**Locating a crystal with a specified longitudinal speed of sound among crystals of space group Cm**

Calculations with PBEsol in the unnamed code were made, one candidate at a time, to find which of 14 crystals of space group Cm reached a longitudinal speed of sound of 6.0 km/s, within 0.2 km/s.

For each candidate, the mean nearest-neighbour distance from earlier calculations is collected in the table below.

| candidate | mean nearest-neighbour distance (Å) |
|---|---|
| In4SbP3 | 2.57 |
| Mg2ZnHgTe3S | 2.52 |
| K2Li3TlI3Br3 | 2.98 |
| Al3In5As4P4 | 2.47 |
| Si2C | 1.86 |
| GaCd2AgSe3S | 2.43 |
| Al3GaGeSb2Te | 2.54 |
| AlGa2In3As2P4 | 2.44 |
| CrPd3Pt | 2.70 |
| ScInN2 | 2.11 |
| Cu2HgSiSe3S | 2.29 |
| AlGa3P2N2 | 2.04 |
| In2SiGeO7 | 1.76 |
| V2Mo2Si7Ge | 2.56 |

Among crystals of space group Cm, earlier results had shown that a larger mean nearest-neighbour distance was mostly accompanied by a lower longitudinal speed of sound. I used this to choose the next candidate. The search began with AlGa2In3As2P4, which gave 5.1 km/s. This was too low, so a crystal with a smaller mean nearest-neighbour distance was tried next: GaCd2AgSe3S, with a mean nearest-neighbour distance of 2.43 Å. It gave 3.8 km/s. The result for GaCd2AgSe3S moved away from the target, against the rule of thumb, which showed that the mean nearest-neighbour distance was not all that mattered. The search was continued. To bring the value up, the search moved to a smaller mean nearest-neighbour distance: AlGa3P2N2, with 2.04 Å, gave 6.9 km/s. A straight line through the last two results gave about 2.15 Å for the mean nearest-neighbour distance at the target. The candidate left closest to this was ScInN2, at 2.11 Å, and it gave 6.1 km/s. This was the crystal that had been sought, and the search ended there.